Finding the biaxial strain in the plane normal to [001] that gives TiS2 (CdI2 type) a chosen pressure

We ask at which biaxial strain in the plane normal to [001] the pressure of TiS2 (CdI2 type) reaches -4.5 GPa, within 0.5 GPa, and answer with PBE+D3(BJ) calculations in the unnamed plane-wave code. Here the calculation accepts only a few settings, namely -4.76, -4.68, +0.23, +1.72 and +4.75 %.

We start with -4.76 % and obtain 6.1 GPa. So far the result is too high. We know that stretching a crystal lowers the pressure in it. This points us to +0.23 %, and the run there gives -0.3 GPa. If we draw a straight line through the last two results, it hits the target near +3.505 %. At +4.75 %, the nearest setting, we obtain -4.6 GPa. This is within the tolerance, so the search stops here.